The question was at which pressure the volume per atom of LuAlO3 (C2/m) would reach 10.899 Å³, within 0.020 Å³. Calculations with PET-OMat-S+D3(BJ) in UPET were used to answer it. Only the settings 0, 2, 4 and 6 GPa were open to calculation.

The search began at 0 GPa, where the value came out at 11.226 Å³.
Because pressure lowers the volume per atom, and the value up to this point was too high, 4 GPa was taken as the next setting. It yielded 10.886 Å³.
This lay within the tolerance of the target, and the search ended there after two runs.